Searching crystals of space group R-3 for the desired refractive index

Which of 10 crystals of space group R-3 has a refractive index of 2.274, within 0.030? The candidates were calculated one at a time with r2SCAN in the unnamed plane-wave code to answer this.

The following table gathers the band gap of the candidates, taken from earlier calculations.

| candidate | band gap (eV) |
|---|---|
| KNbO3 | 4.421 |
| NaNbO3 | 4.573 |
| CaZnC2O6 | 4.796 |
| HfZnF6 | 6.891 |
| CdTiO3 | 3.520 |
| CaSnO3 | 3.790 |
| LiNbO3 | 4.429 |
| Ca2ScBiO6 | 2.876 |
| TeSO6 | 1.964 |
| Na2MgC2O6 | 5.281 |

Earlier results for crystals of space group R-3 show that those with a larger band gap mostly have a lower refractive index, and this guided the choice of candidates.

For CaSnO3, the first candidate, the calculated refractive index is 1.892. Being too low, the result leads to TeSO6, a candidate with a smaller band gap of 1.964 eV. Its calculation gives 2.280. That matches 2.274 within the tolerance, so this crystal is the one being looked for.